This search determines the biaxial strain in the (010) plane that gives ZrTiSi2 (Pmn2_1) an in-plane stress of -4.05 GPa within 0.60 GPa. Each run is a PBE calculation in the unnamed code. Only the following settings can be computed: -2, -1, +1 and +2 %.

A first run at -2 % yields -5.60 GPa. The value so far is too low. Since more stretching needs more tensile stress, the next setting is +1 %, which gives 2.62 GPa. Fitting a straight line to the last two results puts the target near -1.4 %. The run is made at -1 %, the nearest available setting, giving -2.75 GPa. The search ends without a setting inside the tolerance. Of the two neighbours -2 % and -1 %, which bracket -4.05 GPa, the closer result comes from -1 %, with -2.75 GPa. Interpolating linearly between them gives about -1.5 %.